Films with (100) faces screened for a target ionisation energy

Target: ionisation energy of 5.775 eV, within 0.100 eV, among 12 films with (100) faces. Method PBE, program VASP, one candidate per run. From earlier calculations, the band gap is available for every candidate. These values are tabulated below.

```
candidate        crystal structure    film  band gap (eV)
YClO(100)                   P4/nmm   5.9 Å            3.5
AlIn4P5(100)                  Imm2   6.2 Å            0.8
Na2TeO3(100)                  Pma2  10.6 Å            2.7
ZrO2(100)                 P4_2/mnm   9.8 Å            3.9
MgZnF4(100)                   Cmmm  13.4 Å            4.3
ZnCd2Te3(100)                I-4m2   9.1 Å            1.4
Mg5Te2S3(100)                I-4m2   6.4 Å            1.9
HfTiO4(100)                P-42_1m   9.5 Å            2.9
Al5P4N(100)                   Imm2   5.6 Å            0.5
BaLaGaO4(100)                 I4mm   7.9 Å            2.1
Sc2Al3GaN6(100)               C2/m  13.6 Å            0.8
Zn4CdSe4S(100)                Imm2   6.1 Å            1.8
```

For films with (100) faces, a larger band gap has mostly been found together with a higher ionisation energy in earlier results. The next candidate was selected on this basis.

Starting with MgZnF4(100), an ionisation energy of 8.983 eV is obtained.

Above target, hence a candidate with a smaller band gap: Zn4CdSe4S(100) (band gap 1.8 eV) gives 5.755 eV.

This result meets the target of 5.775 eV, so the crystal sought has been found, after two runs.